For CdTe (zinc blende), we look for the thickness of a film with (110) faces that brings the minimum direct gap to 1.66 eV, within 0.02 eV. The runs are done with PBE in CP2K. The geometries are those obtained by relaxing each crystal with PBEsol. Runs can only be done at 6.9, 9.2, 11.5 and 13.8 Å. Nothing in between is available.

The search begins at 13.8 Å, with a result of 1.42 eV.

Run 1 was at an end of the available range. The value was too low. The search continues on the one remaining side. Setting 11.5 Å gives 1.51 eV.

The last step went the right way but not far enough, so the next run is at 9.2 Å. It gives 1.65 eV.

That is close enough to the target of 1.66 eV, so the search stops here after three runs.